## Locating the pressure at which Al2Ga (C2/c) reaches a target lattice parameter c

For Al2Ga (C2/c), we vary the pressure until the lattice parameter c matches 4.73 Å within 0.01 Å. All runs use PET-OMAD-S in UPET. The available settings are limited to 0, 4, 8, 12 and 16 GPa.

At 0 GPa, the first calculation yields 4.97 Å. We know that pressure usually shortens the lattice parameters. As the present value is too high, the search continues with 8 GPa and obtains 4.83 Å. A straight line through the last two runs reaches the target at about 13.7 GPa. The nearest available setting is 12 GPa, which gives 4.77 Å. The last two runs define a straight line that meets the target at about 14.7 GPa. We therefore calculate at 16 GPa, the nearest option, which gives 4.73 Å. The result meets the target of 4.73 Å within the tolerance, so the search stops after four runs.